### Which of the crystals that contain zirconium has the wanted mean nearest-neighbour distance

Here we search 12 crystals that contain zirconium for a mean nearest-neighbour distance of 2.906 Å, allowing 0.030 Å. The calculations use AM05 in Quantum ESPRESSO and treat one candidate at a time.

Below, the candidates are listed with their mean atomic mass, which we know beforehand.

```json
[
  {"candidate": "SrZrAl2O6", "structure": "P4/mmm", "mean atomic mass (u)": 32.88},
  {"candidate": "BaZrO3", "structure": "cubic perovskite", "mean atomic mass (u)": 55.31},
  {"candidate": "ZrNbCN", "structure": "P4/mmm", "mean atomic mass (u)": 52.54},
  {"candidate": "ZrHf2C2N", "structure": "P3m1", "mean atomic mass (u)": 81.04},
  {"candidate": "ZrTa2", "structure": "cubic Laves", "mean atomic mass (u)": 151.04},
  {"candidate": "ZrSnS4", "structure": "Cmmm", "mean atomic mass (u)": 56.36},
  {"candidate": "Zr3HfS8", "structure": "P-43m", "mean atomic mass (u)": 59.05},
  {"candidate": "ZrSiC2", "structure": "P3m1", "mean atomic mass (u)": 35.83},
  {"candidate": "ZrS2", "structure": "P4_2/nmc", "mean atomic mass (u)": 51.78},
  {"candidate": "Zr2RuSi", "structure": "P6_3/mmc", "mean atomic mass (u)": 77.90},
  {"candidate": "Sr2ZrPbO6", "structure": "P4/mmm", "mean atomic mass (u)": 56.97},
  {"candidate": "ZrCoAs", "structure": "half-Heusler", "mean atomic mass (u)": 75.03}
]
```

Among crystals that contain zirconium, a higher mean atomic mass has mostly gone together with a larger mean nearest-neighbour distance in earlier results. This helps us decide which candidate to try next.

The calculation for Sr2ZrPbO6 comes first and gives 2.246 Å. This is too low, so we turn to a crystal with a higher mean atomic mass: ZrHf2C2N, whose mean atomic mass is 81.04 u. It gives 2.278 Å. We are below the target, and a crystal with a higher mean atomic mass comes next: ZrTa2, at 151.04 u. Its result is 2.909 Å. Since this falls within the tolerance, this crystal is the answer, found after three runs.